# Search among crystals of space group Imm2 for a specified minimum optical phonon frequency

This section searches 13 crystals of space group Imm2 for one with a minimum optical phonon frequency of 75.5 cm⁻¹ within 4.0 cm⁻¹. Each candidate's minimum optical phonon frequency is calculated in turn with SevenNet-l3i5, using SevenNet.

Earlier calculations give the following values of bulk modulus for the candidates.

\begin{tabular}{lr}
\hline
candidate & bulk modulus (GPa) \\
\hline
CoNiIrSi6 & 154 \\
AlIn2SbAs2 & 50 \\
ScAlGaN3 & 215 \\
ZrSi2Ge2C & 75 \\
MoSnTe2S2 & 16 \\
Ti3MoN2 & 203 \\
Cd7Te2Se2S3 & 44 \\
CoCu3Pt3 & 205 \\
ZnCdHgTe3 & 37 \\
CoNiPt & 232 \\
Ga4InAs5 & 57 \\
SiGeSnPbO8 & 178 \\
Zn5TeSe3S & 57 \\
\hline
\end{tabular}

In earlier work on crystals of space group Imm2, those with a higher bulk modulus were mostly found to have a higher minimum optical phonon frequency. Candidates are picked with this in mind.

Starting with Cd7Te2Se2S3 gives a minimum optical phonon frequency of 24.1 cm⁻¹.

The value falls short of the target, so the next candidate should have a higher bulk modulus. CoNiIrSi6, at 154 GPa, gives 84.1 cm⁻¹.

This is too high, so a crystal with a lower bulk modulus comes next: ZrSi2Ge2C, whose bulk modulus is 75 GPa. It gives 76.6 cm⁻¹.

With this the search is complete after three runs: this is the crystal required.